The 8 candidates are crystals of space group Fm-3m that contain oxygen, and the aim is a density of states near the Fermi level of 0.121 states/eV per atom within 0.008 states/eV per atom. Calculations use LAK in VASP 6.6.1, one candidate per run. Prior to these calculations, all structures had been relaxed with r2SCAN. The candidates, with their known mean atomic mass:

| candidate | mean atomic mass (u) |
|---|---|
| Ba2FePbO6 | 63 |
| KNb2BiO6 | 53 |
| NaNb2BiO6 | 51 |
| Sr2MnMoO6 | 42 |
| Sr2WMoO6 | 55 |
| Ba2TiTaO6 | 60 |
| Ba2NbRuO6 | 56 |
| La2TiFeO6 | 48 |

Earlier results for crystals of space group Fm-3m that contain oxygen show that those with a higher mean atomic mass mostly have a lower density of states near the Fermi level. This was used to guide the choice.

For Ba2NbRuO6, taken first, the density of states near the Fermi level is 0.335 states/eV per atom. Above target, so the next candidate has a higher mean atomic mass: Ba2FePbO6 at 63 u, giving 0.118 states/eV per atom. This crystal is the one sought, and the search ends.